Ca2AsCl (P3m1): which biaxial strain in the (0001) plane gives a band gap of 1.814 eV, to within 0.010 eV? Calculations with PBEsol in Quantum ESPRESSO 7.5 should answer this. Only -1.5, 0, +1.5 and +3 % can be run, and nothing else is available.

First run at 0 %: 1.684 eV.

Too low so far, and one run does not show which way to move. Second run at -1.5 %: 1.593 eV.

Drawing a straight line through the last two points puts the target near +2.1 %. The closest setting on offer is +1.5 %. Result: 1.756 eV.

A straight line through the last two runs reaches the target at about +2.6 %. Nearest available setting is +3 %, which gives 1.810 eV.

Inside the tolerance, so search finished. Total: four runs.